**Finding the strain along [001] under uniaxial stress that gives WO3 (Cmcm) a chosen density**

Goal: a density of 6.58 g/cm³ for WO3 (Cmcm), within 0.01 g/cm³, by choosing the strain along [001] under uniaxial stress. Method: PBE, run in VASP. Runs are available only at 0, +1.2, +2.4 and +3.6 %.

The first run, at +2.4 %, gives 6.63 g/cm³.
So far the value is too high. We know that stretching a crystal usually lowers its density. The search therefore moves to +3.6 %. The result is 6.58 g/cm³.
The result is close enough to 6.58 g/cm³. The search is complete after two runs.